The aim is a band gap of 1.17 eV for GeSe (single layer), within 0.02 eV, and the setting to vary is the biaxial strain in its plane. Each run is an RPBE calculation in Quantum ESPRESSO. The crystal structures had been relaxed beforehand with a different method, PBEsol. The runs I have available cover -1.5, 0, +1.5 and +3 % and nothing in between.

I begin at 0 %, which gives 0.91 eV. This falls short of the target. To see which way the value moves, I add a run at −1.5 % and get 0.68 eV.

The linear estimate from the last two runs is about +1.7 %. The nearest setting I can use is +1.5 %, and there I obtain 1.04 eV. A straight line through the last two runs reaches the target at about +2.6 %. The nearest setting available is +3 %, which gives 1.16 eV. So the target is met at +3 %, with 1.16 eV, after four runs.